Target: a volume per atom of 8.257 Å³ for Al2CuB6 (C2/m), to within 0.020 Å³, by varying the biaxial strain in the (001) plane. Calculations were done with PBEsol in VASP 6.6.1. Calculations can only be run at the following settings: -3.6, -2.4, -1.2 and 0 %.

At −1.2 % the result is 8.299 Å³. Stretching a crystal usually gives it more volume, as is well established. With the value too high, the search moves to −3.6 % and obtains 8.134 Å³. The target is enclosed by −3.6 % and −1.2 %. A run at −2.4 %, between them, yields 8.223 Å³. Neither −2.4 % nor −1.2 % gets within the tolerance of the target, although 8.257 Å³ lies between their results and the two settings are neighbours. The nearer is −2.4 %, giving 8.223 Å³. Interpolating linearly gives about −1.9 %.

Every run mentioned above appears in the table that follows, listed in order of calculation.

| strain (%) | volume per atom (Å³) |
|---|---|
| −1.2 | 8.299 |
| −3.6 | 8.134 |
| −2.4 | 8.223 |